The target was a density of 5.356 g/cm³ for Se (P3_121), within 0.010 g/cm³, reached by varying the biaxial strain in the (0001) plane. The calculations used PBE+D3 in Quantum ESPRESSO. Runs were possible only at -2.4, -1.6, -0.8 and 0 %.

At 0 %, the first run gave 5.162 g/cm³. The last value came out too low. As stretching a crystal usually lowers its density, the appropriate side was clear, and -0.8 % produced 5.223 g/cm³.

A straight line through the two latest runs gave about -2.54 % for the target, so the next run was at -2.4 %, the closest available. It gave 5.352 g/cm³. The tolerance was met at this point, and the search for 5.356 g/cm³ was complete.

The runs were carried out in the following order.

| strain (%) | density (g/cm³) |
|---|---|
| 0 | 5.162 |
| -0.8 | 5.223 |
| -2.4 | 5.352 |